Calculations with PBEsol, run in GPAW, are used here to find the biaxial strain in the (0001) plane that brings the strain normal to the plane of HfN (NiAs type) to −0.70 % within 0.10 %. The search is confined to -3, -1.5, +1.5 and +3 %, as these are the only settings at which runs can be made.

At +3 %, the starting point, the result is −1.27 %.

The result so far is too low, and physics points the way: a crystal that is stretched in a plane usually gets thinner across it. Moving accordingly to −1.5 % gives 0.77 %.

A straight line through the last two runs reaches the target at about +1.7 %. The nearest available setting is +1.5 %, which gives −0.66 %.

That is within the tolerance, so the search ends after three runs.